This part looks for a crystal among 16 titanium vacancies whose defect formation energy is 8.0 eV, with a tolerance of 0.5 eV. Candidates are calculated one after the other with PBEsol, using Quantum ESPRESSO.

The table below lists the outward shift of the neighbours of each candidate, taken from earlier calculations.

| candidate | crystal structure | defect | mean outward shift of neighbours (Å) |
|---|---|---|---|
| TiGeO4 | Cmmm | Ti vacancy, cell of 23 atoms | 0.114 |
| Ti2MnCo | Heusler | Ti vacancy, cell of 31 atoms | 0.024 |
| Li2TiO3 | Immm | Ti vacancy, cell of 29 atoms | 0.182 |
| TiB2 | P6/mmm | Ti vacancy, cell of 23 atoms | -0.003 |
| Zr3TiC4 | Pm-3m | Ti vacancy, cell of 31 atoms | 0.181 |
| Ti2BrN2F | – | Ti vacancy (4-fold site), sheet, cell of 23 atoms | 0.090 |
| Ti4Pt4SiGe3 | Amm2 | Ti vacancy (site 1 of 3), cell of 23 atoms | -0.017 |
| TiNbAlC | P-3m1 | Ti vacancy, cell of 31 atoms | 0.079 |
| TiMoN2 | P6_3/mmc | Ti vacancy, cell of 31 atoms | 0.090 |
| MgTiO3 | C2/m | Ti vacancy, cell of 29 atoms | 0.249 |
| Ti3Al5 | Pmmm | Ti vacancy (next to 10 Al and 2 Ti), cell of 31 atoms | -0.027 |
| Hf2Ti2NbN5 | Cm | Ti vacancy (site 2 of 2), cell of 29 atoms | 0.089 |
| TiVO4 | Cmmm | Ti vacancy, cell of 23 atoms | 0.173 |
| ZrTiN2 | R-3m | Ti vacancy, cell of 27 atoms | 0.108 |
| Ti5V3Si8 | Cmmm | Ti vacancy (site 1 of 3), cell of 31 atoms | -0.050 |
| Ti3Al | P6_3/mmc | Ti vacancy, cell of 23 atoms | -0.020 |

The choice of candidates was guided by a trend seen in earlier results for titanium vacancies: those with a larger outward shift of the neighbours mostly have a higher defect formation energy.

1. Starting with the Ti vacancy in TiMoN2, the defect formation energy comes out as 3.9 eV.
2. The value is too low. The next choice is therefore the Ti vacancy in TiVO4, which has a larger outward shift of the neighbours of 0.173 Å, and its result is 7.9 eV.

With this value inside the tolerance, this crystal is the one that was looked for.